### Search over biaxial strain in the (0001) plane for a set density in BaSi2 (CdI2 type)

The target is a density of 4.150 g/cm³ for BaSi2 (CdI2 type), with a tolerance of 0.010 g/cm³. The setting varied is biaxial strain in the (0001) plane. Each run is a revPBE calculation in GPAW. The settings that can be computed are -4.5, -3, -1.5 and 0 %.

Starting at 0 % gives a value of 4.070 g/cm³.

A value that is too low calls for a change of setting. It is known that stretching a crystal usually lowers its density. This points to −3 %. With −3 %, the value is 4.228 g/cm³.

The next setting comes from a straight line through the last two runs, which gives about −1.5 %. The nearest available choice is −1.5 %. The run there gives 4.148 g/cm³.

That is within the allowed distance from 4.150 g/cm³. The search is complete.